The search covers 10 films that contain iron. Its aim is a maximum atomic spin moment of 1.129 μB, within 0.030 μB. Each step is one calculation with r2SCAN+rVV10 in VASP 6.6.1. The structures used here come from an earlier relaxation with PBEsol. Earlier calculations give the density of states near the Fermi level of each candidate. The table lists these values.

<table>
<tr><th>candidate</th><th>crystal structure</th><th>film</th><th>DOS within 0.2 eV of the Fermi level (states/eV per atom)</th></tr>
<tr><td>Fe2B(101)</td><td>I4/mcm</td><td>8.0 Å</td><td>0.434</td></tr>
<tr><td>FeCoB(110)</td><td>Fmmm</td><td>7.1 Å</td><td>0.598</td></tr>
<tr><td>FeB4(010)</td><td>Pnnm</td><td>7.9 Å</td><td>0.298</td></tr>
<tr><td>Fe3CoNi(001)</td><td>–</td><td>13 Å, Co at the surface</td><td>0.705</td></tr>
<tr><td>Fe4Co(001)</td><td>I4/mmm</td><td>21.1 Å</td><td>0.584</td></tr>
<tr><td>AlFe3(111)</td><td>Cu3Au type</td><td>10.4 Å</td><td>0.584</td></tr>
<tr><td>FeSb2(010)</td><td>Pnnm</td><td>16.1 Å</td><td>0.543</td></tr>
<tr><td>Fe3NiPt(001)</td><td>–</td><td>13 Å, Pt at the surface</td><td>0.602</td></tr>
<tr><td>TiFeRu2(110)</td><td>–</td><td>9 Å, Fe at the surface</td><td>0.586</td></tr>
<tr><td>Fe3NiPd(001)</td><td>–</td><td>13 Å, Pd at the surface</td><td>0.609</td></tr>
</table>

For films that contain iron, the density of states near the Fermi level and the maximum atomic spin moment tend to rise together. A higher density of states near the Fermi level usually means a larger maximum atomic spin moment. The search uses this pattern. The first candidate is Fe3CoNi(001). Its maximum atomic spin moment comes out as 2.818 μB. This is above the target. The next candidate should have a lower density of states near the Fermi level. The choice is Fe2B(101) (0.434 states/eV per atom), which gives 2.795 μB. The target is lower. Hence FeB4(010) is tried, whose density of states near the Fermi level is lower at 0.298 states/eV per atom. Its value is 1.134 μB. The crystal matches the target within the tolerance. No further candidates are needed.